**Selecting from crystals that contain magnesium by band gap**

We look among 15 crystals that contain magnesium for one whose band gap equals 1.49 eV to within 0.09 eV. Each candidate in turn receives an AM05 calculation in SIESTA 5.4.2. The following table gives, for every candidate, the mean nearest-neighbour distance known from earlier calculations.

\begin{tabular}{lrr}
\hline
candidate & structure & mean nearest-neighbour distance (Å) \\
\hline
MgZnIn4O8 & F-43m & 2.087 \\
Mg2GeSnO6 & R3 & 1.977 \\
MgZnPI & P3m1 & 2.446 \\
MgSnS3 & Cm & 2.527 \\
Mg4Te2SeS & Pm & 2.595 \\
Mg6Se5S & P3m1 & 2.560 \\
MgCd3Te2Se2 & P3m1 & 2.708 \\
Mg3AsP & Cmme & 2.631 \\
MgTiS3 & P1 & 2.367 \\
Na2Mg3P2S & P4/mmm & 2.636 \\
MgSe & rock salt & 2.747 \\
CaMg & R-3m & 3.477 \\
MgCd2HgSe4 & Cm & 2.636 \\
YMg & CsCl type & 3.265 \\
Mg2Cd2TeS3 & Pmmm & 2.695 \\
\hline
\end{tabular}

The choice of the next candidate follows a trend seen in earlier results for crystals that contain magnesium: a larger mean nearest-neighbour distance mostly comes with a smaller band gap. The search starts with Mg2GeSnO6. Its band gap is 2.21 eV. This result is too high, so we turn to a crystal with a larger mean nearest-neighbour distance: MgTiS3, whose mean nearest-neighbour distance is 2.367 Å. It gives 0.19 eV. The last two results, joined by a straight line, point to a mean nearest-neighbour distance of about 2.116 Å. Of the candidates left, MgZnIn4O8 (2.087 Å) comes closest, and its calculation returns 1.51 eV. The result meets the target of 1.49 eV, so this crystal is the one sought.